### Finding a crystal with a chosen Debye temperature among crystals of space group R3m

The task is to pick from 14 crystals of space group R3m the one whose Debye temperature comes within 10 K of 401 K. Calculations with PET-OMAD-S in UPET 0.3.1 are run for one candidate at a time. We start from what earlier calculations have already established, namely the volume per atom of each candidate, given in the table that follows.

| candidate | volume per atom (Å³) |
|---|---|
| YSc3In3N7 | 12.187 |
| AuSbTe2 | 26.337 |
| Ga4SbAs2P | 23.386 |
| Si7GeSn2 | 22.866 |
| In7SbAs5P | 28.680 |
| B4Sb2AsP | 15.127 |
| InBSbN | 17.007 |
| ZnBeTeSe | 22.194 |
| GeSnTeSe | 26.312 |
| Ga2In5N7 | 14.336 |
| ZnAlSbTe | 28.565 |
| CuRh2N2Cl2 | 13.735 |
| Cd5Te4Se | 32.979 |
| TaMoN | 12.388 |

For crystals of space group R3m, earlier results indicate that volume per atom and Debye temperature mostly run against each other. A larger volume per atom tends to mean a smaller value of Debye temperature, and we let this steer the search.

First we calculate YSc3In3N7 and obtain a Debye temperature of 582 K.

Since the result is too high, we choose ZnBeTeSe, whose volume per atom of 22.194 Å³ is larger. The calculation gives 295 K.

The straight line through the two latest results meets the target at a volume per atom of about 18.498 Å³. Among the remaining crystals InBSbN, with 17.007 Å³, is closest, and its result is 336 K.

This is too low, so we turn to a crystal with a smaller volume per atom: CuRh2N2Cl2, whose volume per atom is 13.735 Å³. It gives 327 K.

With CuRh2N2Cl2 the value moved the wrong way, which shows that the volume per atom is not the only thing that matters. We carry on. Since the result is too low, we choose TaMoN, whose volume per atom of 12.388 Å³ is smaller. The calculation gives 403 K.

The result meets the condition, so this is the crystal sought, found after five runs.